This entry searches for the strain along [0001] under uniaxial stress at which GeTe (R3m) has a minimum direct gap of 0.57 eV, within 0.01 eV. All runs use PBE in FLEUR. Relaxation of the structures was done earlier, with PBEsol. Runs are available only at -1.2, 0, +1.2 and +2.4 %.

Starting at -1.2 % gives 0.48 eV. First run: extreme setting, value too low. Remaining settings lie on one side. Run at +1.2 % gives 0.57 eV. That is close enough to 0.57 eV. Search done after two runs.